This search concerns As (Cmce): which pressure brings its volume per atom to 19.77 Å³, within 0.30 Å³? Each run is a calculation with r2SCAN+rVV10 in the unnamed code. Runs may be made at -2, -1, 0, 0.3, 0.7, 1.5, 3, 5, 7.5 and 10 GPa. No other settings are possible.

A first run is made at 0 GPa. It gives 23.53 Å³. As pressure lowers the volume per atom, and the present result is too high, the setting 5 GPa lies on the appropriate side. Its run gives 20.64 Å³. A linear estimate through the two latest runs gives about 6.51 GPa. The run at the nearest setting, 7.5 GPa, yields 19.78 Å³. This is within the tolerance, and the search ends here.